For K2PtH4 (I4/mmm), we search for the thickness of a film with (100) faces that brings the minimum direct gap to 4.3 eV, accepting any result within 0.1 eV. All runs use HSE06@PBE in GPAW 26.7.0. The structures were not relaxed with the method used for these calculations. They come from an earlier relaxation with PBEsol. Runs are available at 5.7, 8.5, 11.3 and 14.2 Å and at no other settings.

We begin at 14.2 Å and obtain 3.7 eV. With the starting setting at the edge of what is available and its result below the target, the search can only proceed in one direction. It moves to 8.5 Å, where the calculation returns 3.9 eV.

Since the last step helped but did not go far enough, we move on in the same direction to 5.7 Å. The result is 4.3 eV. With this result inside the tolerance, we stop after three runs.

For reference, the runs are listed below in the order in which they were made.

| thickness (Å) | minimum direct gap (eV) |
|---|---|
| 14.2 | 3.7 |
| 8.5 | 3.9 |
| 5.7 | 4.3 |